Among 9 crystals that contain calcium, the one with a density of 6.726 g/cm³, within 0.100 g/cm³, was sought. The density was calculated for one candidate at a time at the PBE level with the unnamed plane-wave code. The mean atomic mass of each candidate, which is already known, is listed in the following table.

| candidate | structure | mean atomic mass (u) |
|---|---|---|
| Ca2ZrNbO6 | I4/m | 36.0 |
| BaCaRuO4 | I4mm | 48.9 |
| CaCdCoAs2 | I-4m2 | 72.3 |
| CaNi5 | P6/mmm | 55.6 |
| CaTiSeO2 | P3m1 | 39.8 |
| SrCaNCl | R3m | 44.3 |
| CaTiTeO2 | P3m1 | 49.5 |
| Ba2Ca2TiRuO8 | Amm2 | 45.1 |
| Ca4NbPS8 | C2/m | 38.6 |

Among crystals that contain calcium, a higher mean atomic mass has been found in earlier results to go mostly with a higher density, and the selection was guided accordingly. The first candidate was Ca2ZrNbO6, for which a density of 4.599 g/cm³ was obtained. The value being below the target, the next candidate was CaNi5, which has a higher mean atomic mass (55.6 u). It gave 6.669 g/cm³. Since this result lies within the tolerance, the search was concluded with this crystal.